Looking for the pressure that gives BaRuO3 (cubic perovskite) a mean nearest-neighbour distance of 2.129 Å (within 0.001 Å). Using PBEsol in VASP 6.6.1. The available settings are 0, 2, 4, 6 and 8 GPa. Nothing in between can be run.

At 0 GPa the value is 2.158 Å. Value too high at this point. Pressure usually brings the atoms closer together, so we try 4 GPa next. The run gives 2.143 Å. From a straight line through the last two results: about 7.7 GPa. Nearest setting, 8 GPa, gives 2.129 Å. This is within the tolerance of the target. The search ends.